To find the pressure that brings the lattice parameter a of Ru (hcp) to 2.733 Å, within a tolerance of 0.002 Å, a sequence of GFN1-xTB calculations was run with tblite. Calculations are available only at 0, 2.5, 5 and 10 GPa, so the answer has to be drawn from these settings.

The search begins at 10 GPa, where the result is 2.694 Å. The result so far was too low, and since pressure usually shortens the lattice parameters, the next run used 2.5 GPa, which gave 2.722 Å.

A straight line through the last two runs reaches the target at about -0.4 GPa, and the nearest available setting, 0 GPa, gives 2.733 Å. This lies within the tolerance, and the search ended there.